We require the pressure that brings the volume per atom of Ti2AlN (P6_3/mmc) to 12.2 Å³ (tolerance 0.1 Å³). Runs were made with SIESTA at the PW91 level. Runs are limited to 0, 5, 10 and 15 GPa, and no intermediate settings are available.

The initial run was made at 0 GPa and gave 13.3 Å³.

With the current result too high, the search moves to 10 GPa, because pressure lowers the volume per atom. The new value is 12.6 Å³.

The last two runs, joined by a straight line, point to about 15.7 GPa. The run at 15 GPa, the nearest available, gives 12.3 Å³.

15 GPa gives 12.3 Å³, which satisfies the target. In total, three runs were needed.

All calculations referred to above are set out below in the order performed.

\begin{tabular}{lr}
\hline
pressure (GPa) & volume per atom (Å³) \\
\hline
0 & 13.3 \\
10 & 12.6 \\
15 & 12.3 \\
\hline
\end{tabular}